For Si2GeO6 (C222) we seek the strain along [001] under uniaxial stress that brings its band gap to 4.860 eV, allowing a tolerance of 0.007 eV. The calculations are run with PBE in GPAW. Before these calculations were made, each structure was relaxed using LDA. We are restricted to the settings -1.5, 0, +1.5 and +3 %, since runs are possible at these and at no others.

We begin at 0 % and obtain 4.833 eV. The value is below the target. One run alone does not show the direction to move in, so we try +1.5 % next and obtain 4.780 eV. The last step went the wrong way, so the next run is on the other side, at -1.5 %. It gives 4.858 eV. This is within the tolerance, so the search stops here.